### Screening crystals of space group R-3m that contain fluorine for a target maximum zone-centre phonon frequency without LO shift

This section follows a search through 11 crystals of space group R-3m that contain fluorine for a maximum zone-centre phonon frequency without LO shift of 247.5 cm⁻¹, with a tolerance of 8.0 cm⁻¹, where each candidate was calculated in turn with SevenNet-0 in SevenNet 0.13.0. For each candidate, the bulk modulus is already known from previous calculations and is shown below.

```
candidate  bulk modulus (GPa)
AgSbF4                     64
NaBiF4                     46
NaScF4                     61
CsNaF2                     26
Rb4AsF                     18
NaYF4                      50
YAgF4                      65
ScHgF4                     72
Cs2ClF                     17
SrPbF4                     62
KYF4                       51
```

The choice of candidates was guided by a trend seen earlier for crystals of space group R-3m that contain fluorine: where the bulk modulus is higher, the maximum zone-centre phonon frequency without LO shift is mostly higher as well. For NaBiF4, the first candidate, the calculated maximum zone-centre phonon frequency without LO shift is 406.4 cm⁻¹. Since the result lies above the target, the next candidate has a lower bulk modulus. It is Cs2ClF, at 17 GPa, and it gives 157.8 cm⁻¹. A straight line through the last two results puts the target at a bulk modulus of about 27 GPa. Of the candidates left, CsNaF2 comes nearest, at 26 GPa, and it gives 249.2 cm⁻¹. That matches 247.5 cm⁻¹ within the tolerance, so this crystal is the one being looked for.